The target was a density of 4.167 g/cm³ for GaP (zinc blende), within 0.005 g/cm³, reached by varying the strain along [111] under uniaxial stress. The calculations used PBEsol in VASP. Runs were possible only at -2, -1, 0, +1 and +2 %.

At +1 %, the first run gave 4.139 g/cm³. The value so far was too low. Since stretching a crystal usually lowers its density, the next run used -1 %, which gave 4.191 g/cm³.

From a straight line through the last two points, the target lay at about -0.1 %. A run at the nearest available setting, 0 %, returned 4.165 g/cm³. As this lay within the tolerance, the search stopped here, having used three runs.

All runs described above are listed below in the order in which they were made.

```
strain (%)  density (g/cm³)
1                     4.139
-1                    4.191
0                     4.165
```